**Finding the strain along [1-100] under uniaxial stress that gives Zn2CdS3 (P3m1) a chosen mean nearest-neighbour distance**

Using PBE in GPAW, we look for the strain along [1-100] under uniaxial stress at which Zn2CdS3 (P3m1) has a mean nearest-neighbour distance of 2.381 Å, give or take 0.001 Å. Only the settings -3.6, -2.4, -1.2 and 0 % can be used for runs.

Our first setting is 0 %. The result is 2.384 Å. So far the result is too high, and stretching a crystal usually moves its atoms apart. The search therefore moves to -1.2 %, on the side that corrects this, and obtains 2.381 Å. This meets the target within the tolerance, and the search is complete after two runs.